Which of 11 films that contain aluminium has a minimum direct gap of 1.29 eV, within 0.05 eV, is settled here by calculating the candidates one after another with PBE in the unnamed code. The table below lists the mean nearest-neighbour distance of each candidate, taken from earlier calculations.

```
candidate	crystal structure	film	mean nearest-neighbour distance (Å)
AlGaTeO6(100)	P-42_1m	6.9 Å	1.89
Al2Ga2InSb5(11-20)	R3m	6.7 Å	2.70
AlInO3(11-20)	R3c	5.2 Å	1.93
Al8SiGeC4(11-20)	–	7 Å, Ge at the surface	2.04
Al2CS(11-20)	R3m	3.5 Å	2.01
Al2Ga2AsP3(010)	Cm	9.8 Å	2.37
Al4Ga6Bi5Sb5(11-20)	–	9 Å, Bi at the surface	2.70
AlBN2(11-20)	P3m1	4.3 Å	1.61
AlIn2As2N(100)	Imm2	7.7 Å	2.29
Al2Ga2AsN3(010)	Cm	8.4 Å	1.96
AlInSbAs(11-20)	P3m1	10.8 Å	2.57
```

Within films that contain aluminium, earlier results show that the minimum direct gap is mostly smaller where the mean nearest-neighbour distance is larger. This tendency guides the selection.

1. A first calculation for AlInO3(11-20) yields 1.52 eV.
2. To bring the value down, the next candidate is Al2CS(11-20), whose mean nearest-neighbour distance is larger at 2.01 Å. The result is 1.86 eV.
3. Contrary to expectation, the value for Al2CS(11-20) moves away from the target. Clearly mean nearest-neighbour distance is not the only factor, and the search continues. Next comes Al2Ga2AsP3(010), chosen for its larger mean nearest-neighbour distance of 2.37 Å because the last result was too high, and it yields 1.29 eV.

Since the result is close enough to the target of 1.29 eV, this is the crystal sought, found after three runs.